From a pool of 10 crystals that contain barium, one candidate at a time is calculated with r2SCAN+SOC in the unnamed code, with the goal of finding a volume per atom of 34.1 Å³ to within 0.6 Å³. The table below lists the previously known mean atomic mass of each candidate.

```
candidate                  mean atomic mass (u)
BaSnO3 (cubic perovskite)                 60.81
BaHf2PbO6 (P4/mmm)                        79.75
Ba2CaTeO6 (Fm-3m)                         53.83
BaCaTi2O6 (Fm-3m)                         36.91
BaZrO3 (I4/mcm)                           55.31
BaCaPb4 (Pnma)                           167.70
BaTiO3 (R-3)                              46.64
BaNaP (P-62m)                             63.76
BaSrO2 (P-6m2)                            64.24
BaGa3Cu (I4mm)                            82.01
```

Previous results for crystals that contain barium reveal a positive correlation: those with a higher mean atomic mass mostly exhibit a larger volume per atom. This informs the order of evaluation. For the first candidate, BaNaP, the calculated volume per atom is 28.5 Å³. With the value too low, a higher mean atomic mass is sought, and BaGa3Cu (82.01 u) is selected. It returns 21.3 Å³. The result for BaGa3Cu moved away from the target, contrary to the rule of thumb, indicating that the mean atomic mass alone does not determine the outcome. The search therefore continues. Since the result lies below the target, the next candidate should have a higher mean atomic mass. The choice is BaCaPb4 (167.70 u), giving 33.8 Å³. The result agrees with 34.1 Å³ within the tolerance, so this crystal is the one sought.